### Identification among crystals that contain magnesium of a crystal with a given minimum direct gap

The question addressed here is which of 13 crystals that contain magnesium reaches a minimum direct gap of 3.50 eV, with a tolerance of 0.20 eV. It is answered by calculating the minimum direct gap with HSE06@PBE in GPAW, candidate by candidate. Relaxation of the crystal structures had been carried out beforehand with PBE. For all candidates, the mean atomic mass is available in advance, as shown below.

```
candidate           mean atomic mass (u)
CsMgCl3 (P6_3/mmc)                  52.7
CaMgC4 (Cm)                         18.7
Mg3Se2S (P3m1)                      43.8
BaMgC2O6 (R-3m)                     28.2
BaMgS2 (R-3m)                       56.4
NaMgAs (P6_3/mmc)                   40.7
MgHfAl2O6 (R32)                     35.3
Ca2MgMoO6 (I4/m)                    29.6
MgPbF4 (Pmn2_1)                     51.2
Mg2Hg4SeS5 (P3m1)                   90.9
MgO (zinc blende)                   20.2
MgZnCd2Se4 (I-4)                    78.8
MgZnSe2 (P6_3mc)                    61.9
```

Previous results for crystals that contain magnesium suggest that the minimum direct gap is mostly smaller when the mean atomic mass is higher, and the candidates are chosen accordingly.

The first candidate is Mg2Hg4SeS5, whose minimum direct gap comes out as 0.96 eV.

This lies below the target. With its lower mean atomic mass of 56.4 u, BaMgS2 is calculated next and gives 3.56 eV.

With this result inside the tolerance, the crystal sought has been found after two runs.